We search 10 crystals of space group R3m that contain carbon for one with an elastic constant C11 of 318.3 GPa, within 7.0 GPa. One candidate at a time is calculated with MACE-MPA-0 in MACE 0.3.16. The following table gives the volume per atom of the candidates, taken from earlier calculations.

| candidate | volume per atom (Å³) |
|---|---|
| TiNbSiC | 13.7 |
| Si3GeC | 16.7 |
| Ti4VCN4 | 9.5 |
| HfAlCN | 10.8 |
| TaGaC2 | 13.4 |
| ZrTaSiC | 15.0 |
| NbVPC | 12.6 |
| HfTaSiC | 14.7 |
| TiTaSiC | 13.5 |
| WSiC2 | 11.5 |

For crystals of space group R3m that contain carbon, earlier results give a useful rule: when the volume per atom is larger, the elastic constant C11 is mostly lower. The choice below follows this rule. Candidate 1 is Si3GeC, with a calculated elastic constant C11 of 135.1 GPa. To raise the result, we choose a smaller volume per atom. The candidate NbVPC (12.6 Å³) gives 321.4 GPa. No further crystals need to be checked, because this result is within the tolerance. This crystal is the one that was looked for.